Which of the crystals of space group P2/m has the shear modulus we are after?

Out of 11 crystals of space group P2/m, which one comes to a shear modulus of 76.9 GPa, within 4.0 GPa? We check the candidates one after another with PET-OMat-S in UPET 0.3.1.

We can start from earlier results, which give the following values of formation energy for the candidates.

| candidate | formation energy (eV/atom) |
|---|---|
| Al2InNi | 0.003 |
| NbMoAs4 | -0.363 |
| Zr2HfTiN4 | -1.777 |
| Y3Sc2InN6 | -1.450 |
| YScAl2N4 | -1.397 |
| Co3Ni4Pd | 0.023 |
| FeNi2Pt3 | -0.161 |
| Lu2Fe3Ru3Si4 | -0.594 |
| CrCoSb4 | 0.007 |
| Hf5TiN6 | -1.796 |
| HfNb2WN4 | -0.879 |

Previous results give us a rule of thumb for crystals of space group P2/m. When their formation energy is higher, their shear modulus is mostly lower, and this guides the choice.

The first candidate is Zr2HfTiN4, with a shear modulus of 135.5 GPa. The result is above the target, so we turn to a crystal with a higher formation energy, namely NbMoAs4 (-0.363 eV/atom), which gives 77.2 GPa. This crystal fits the target of 76.9 GPa, and the search ends here.